### Which of the crystals of the WC type has the wanted lattice parameter c

This search covers 13 crystals of the WC type. The target is a lattice parameter c of 2.6353 Å, within 0.0600 Å, and each candidate gets its own AM05 run in VASP.

For all candidates, the mean atomic mass is known in advance:

| candidate | mean atomic mass (u) |
|---|---|
| CrN | 33.0 |
| TaN | 97.5 |
| MoP | 63.5 |
| NiCu | 61.1 |
| SiC | 20.0 |
| CoPd | 82.7 |
| AlCu | 45.3 |
| PtRu | 148.1 |
| NbN | 53.5 |
| GaN | 41.9 |
| MoC | 54.0 |
| NiPd | 82.6 |
| MoN | 55.0 |

In crystals of the WC type, a larger lattice parameter c mostly goes with a higher mean atomic mass, according to earlier results. This guides the search.

1. We calculate PtRu first and get 4.3590 Å.
2. Too high. Next is NiCu, whose mean atomic mass is lower, at 61.1 u. The result is 4.0912 Å.
3. This is too high, so we pick a crystal with a lower mean atomic mass: SiC, at 20.0 u. It gives 2.5581 Å.
4. A straight line through the last two results puts the target at a mean atomic mass of about 22.1 u. Of the remaining crystals, CrN comes nearest (33.0 u). It gives 2.5708 Å.
5. Since the result is too low, the next candidate has a higher mean atomic mass: AlCu, at 45.3 u, giving 4.0523 Å.
6. From the last two results, a straight line gives about 33.5 u for the mean atomic mass. We take GaN (41.9 u) and get 2.6526 Å.

This crystal is the one we were looking for.